The task is to find, among 11 crystals of two elements, a crystal whose bulk modulus is 266 GPa, within 8 GPa. Each candidate is calculated in turn with r2SCAN as implemented in VASP. Earlier calculations provide the volume per atom for every candidate. These values are collected below.

\begin{tabular}{lrr}
\hline
candidate & structure & volume per atom (Å³) \\
\hline
TiC & zinc blende & 13.2 \\
TaCo3 & Cu3Au type & 11.7 \\
CrB2 & P6/mmm & 7.9 \\
TaP & I4\_1md & 15.8 \\
MnAu & CsCl type & 16.5 \\
OsSi & P2\_13 & 13.5 \\
NiSe & P4\_2/mmc & 18.5 \\
SnSe & rock salt & 27.2 \\
AgI & rock salt & 28.7 \\
Al2Cu & I4/mmm & 14.2 \\
PdS & P4\_2/m & 17.4 \\
\hline
\end{tabular}

Earlier results for crystals of two elements show that those with a larger volume per atom mostly have a lower bulk modulus. This tendency guides the choice among the candidates.

1. The search begins with AgI. Its bulk modulus is 39 GPa.
2. Because this is too low, the search moves to TaCo3, a crystal with a smaller volume per atom of 11.7 Å³. Its result is 269 GPa.

The search thus ends with this crystal, which meets the target within the tolerance.